At which share of Hg replaced by Cd does the formation energy of ZnHgS2 (Cm) come to -0.4568 eV/atom, to within 0.0100 eV/atom? We answer this question with PET-OMat-S calculations in UPET. The admissible settings for a run are 0, 33.3, 66.7 and 100 %. No other values can be treated.

A first calculation at 33.3 % gives a value of -0.5485 eV/atom. This is too low. With a single run the direction is not yet known, so a second run is made at 66.7 %. It gives -0.6361 eV/atom. The result moved away from the target. A run on the opposite side, at 0 %, yields -0.4600 eV/atom. This meets the target: at 0 % the value is -0.4600 eV/atom, which agrees with -0.4568 eV/atom within the tolerance. In all, three runs were needed.